# Finding the share of Sn replaced by Hf at which SnS2 (Fd-3m) reaches a given density

The task is to find the share of Sn replaced by Hf for which the density of SnS2 (Fd-3m) equals 5.3 g/cm³, allowing 0.1 g/cm³. Runs are done with r2SCAN in GPAW. We are restricted to 0, 25, 50, 75 and 100 %. Any other setting cannot be run.

First run at 50 %: 5.0 g/cm³. Since the value is too low and one run cannot show the trend, a run at 0 % follows. It gives 4.3 g/cm³.

A straight line through the last two runs reaches the target at about 71 %. Nearest available setting is 75 %, which gives 5.4 g/cm³. Inside the tolerance, so search finished. Total: three runs.